Calculations with revPBE in GPAW determine which pressure brings the lattice parameter c of InAlN2 (R3m) to 16.43 Å, within 0.01 Å. Only the settings 0, 1.5, 3 and 6 GPa are accessible to the calculations.

At 1.5 GPa, the first calculation yields 16.57 Å.

3 GPa is chosen next because the value so far is too high and pressure usually shortens the lattice parameters. It gives 16.52 Å.

A straight line through the two latest results gives about 5.7 GPa. The nearest setting that can be used is 6 GPa. It gives 16.44 Å.

With this result inside the tolerance of the target, the search is complete.